Our target is a minimum direct gap of 6.7 eV, with a tolerance of 0.2 eV. The candidates are 9 crystals that contain strontium. We compute their minimum direct gaps one by one with PBEsol in Quantum ESPRESSO. Earlier calculations provide one number per candidate, the formation energy. The table shows them.

| candidate | structure | formation energy (eV/atom) |
|---|---|---|
| BaSrIN | R3m | -1.229 |
| SrCaTe2 | R-3m | -1.691 |
| BaSrLi2F6 | P4/mmm | -3.509 |
| BaSr3F8 | R-3m | -3.935 |
| SrAg2S2 | P-3m1 | -0.923 |
| SrTi2PbO6 | Fm-3m | -2.831 |
| Sr2ZrTiO6 | I4/m | -3.325 |
| SrGeO3 | cubic perovskite | -2.336 |
| SrGa2O4 | Cc | -2.276 |

Among crystals that contain strontium, a higher formation energy mostly goes with a smaller minimum direct gap. This is known from earlier results. It helps us choose the next candidate.

We start with SrCaTe2. The calculation gives 2.3 eV.

Too low. Next comes BaSrLi2F6, with a lower formation energy of -3.509 eV/atom. It yields 6.7 eV.

This lies within the tolerance. The search therefore stops at this crystal.